**Searching over the biaxial strain in the (010) plane for a target volume per atom in Ta2W3C2N3 (Amm2)**

For Ta2W3C2N3 (Amm2), which biaxial strain in the (010) plane gives a volume per atom of 9.96 Å³, to within 0.03 Å³? Calculations with r2SCAN, run in VASP 6.6.1, will tell us. The runs are restricted to -4.5, -3, -1.5 and 0 %, and no other settings can be used.

We start at 0 %, which gives 10.58 Å³. The current value is too high, and stretching a crystal usually gives it more volume. This points towards -1.5 %, where the result is 10.35 Å³. A straight line through the last two runs reaches the target at about -4.0 %. The nearest available setting is -4.5 %, which gives 9.94 Å³. That is within the tolerance, so the search finishes after three runs.